Finding the biaxial strain in the (0001) plane that gives ScIn3O6 (R3) its target band gap

For ScIn3O6 (R3), we are looking for the biaxial strain in the (0001) plane that gives a band gap of 2.08 eV within 0.01 eV. Each run is a PBE calculation in Quantum ESPRESSO. The available settings are -3, -2, -1 and 0 %, and nothing in between can be run.

First up is the run at 0 %, which gives 2.00 eV.

A value that is too low from the very end of the range narrows things down to one side. Our next run therefore used -1 %, and it returned 2.07 eV. We are now within the tolerance of the target, so no further runs are needed. In total the search took two runs.